At what biaxial strain in the (010) plane does the band gap of FeRuS4 (P2/m) reach 0.645 eV, to within 0.004 eV? Calculations with LDA in FLEUR answer the question. Each structure had first been relaxed with PBEsol, a separate method from that used for the calculations themselves. Only certain settings are open to the calculations here, namely 0, +0.5, +1 and +1.5 %.

A first calculation at 0 % comes out at 0.732 eV.
The search began at an extreme setting, and the result came out too high. That leaves settings on one side only. Trying +0.5 % next gives 0.702 eV.
The linear estimate from the two latest runs is about +1.45 %. Running at +1.5 %, the nearest possible setting, gives 0.645 eV.
That lies within the tolerance, and no further runs are needed.